Goal: an electron affinity of 1.08 eV ± 0.10 eV among 11 films that contain bromine. Candidates are calculated one by one (PBEsol, SIESTA).

From earlier calculations, the candidates have the following mean nearest-neighbour distances.

| candidate | crystal structure | film | mean nearest-neighbour distance (Å) |
|---|---|---|---|
| Cs2PtBr4F2(110) | – | 8 Å, F at the surface | 2.469 |
| RbBrO3(11-20) | R3m | 9.2 Å | 1.955 |
| Cs2PtBr6(110) | – | 8 Å, Br at the surface | 2.727 |
| Cs2PtI2Br4(110) | – | 8 Å, I at the surface | 2.778 |
| Cs3BrCl2(10-10) | P-3m1 | 8.6 Å | 3.223 |
| NaBr(001) | rock salt | 14.8 Å | 2.942 |
| CaBr2(001) | rutile | 11.0 Å | 2.799 |
| Si4Br(111) | – | 13 Å, H-capped, Br at the surface | 2.317 |
| RbBr(110) | rock salt | 9.7 Å | 3.319 |
| TlBr(110) | rock salt | 18.6 Å | 3.182 |
| TlSbPBr(11-20) | R3m | 7.9 Å | 2.754 |

Guide: for films that contain bromine, earlier results show a smaller electron affinity mostly where the mean nearest-neighbour distance is larger.

For NaBr(001), tried first, the electron affinity comes out at 1.83 eV.

Above the target, so a larger mean nearest-neighbour distance is needed: TlBr(110), at 3.182 Å, gives 2.86 eV.

The result for TlBr(110) moved away from the target, against the rule of thumb, so mean nearest-neighbour distance is not all that counts. The search continues. To come down, the search turns to a larger mean nearest-neighbour distance: RbBr(110) (mean nearest-neighbour distance 3.319 Å) yields 1.07 eV.

This crystal is therefore the answer, found after three runs.